### Search among crystals that contain gold for a target mean nearest-neighbour distance

The aim is to find, among 11 crystals that contain gold, one with a mean nearest-neighbour distance of 2.9191 Å, within 0.0200 Å. Candidates are calculated one by one with PBE in Quantum ESPRESSO.

Each candidate's mean atomic mass is available in advance, as listed here.

```
candidate          mean atomic mass (u)
Rb4CoAuC4 (P-3m1)                 64.58
AlAu2 (I4/mmm)                   140.31
In6Ni4CuAu (Immm)                 98.68
Mn2Au (I4/mmm)                   102.28
Zn2NiAu (P4/mmm)                  96.61
Sr3Au2 (R-3)                     131.36
MgAu3 (P6_3/mmc)                 153.80
AuW3 (Fm-3m)                     187.12
Hf2In3Au3 (P-4m2)                161.54
AuBi4 (P4/nbm)                   206.58
LaAl3Au (I4mm)                    83.37
```

Among crystals that contain gold, a higher mean atomic mass mostly goes with a larger mean nearest-neighbour distance, according to earlier results. The search uses this.

1. Run 1 is LaAl3Au. Its mean nearest-neighbour distance is 2.6889 Å.
2. The value is below the target, so Sr3Au2 comes next. Its mean atomic mass, 131.36 u, is higher, and its result is 3.2315 Å.
3. Linear estimate: mean atomic mass about 103.73 u. Nearest remaining candidate: Mn2Au, at 102.28 u. Result: 2.7145 Å.

Outcome: none. Interval for the mean atomic mass, from the results and the search rule: 102.28 u to 131.36 u. Untried candidates in that interval: none. Closest result: Mn2Au, 2.7145 Å.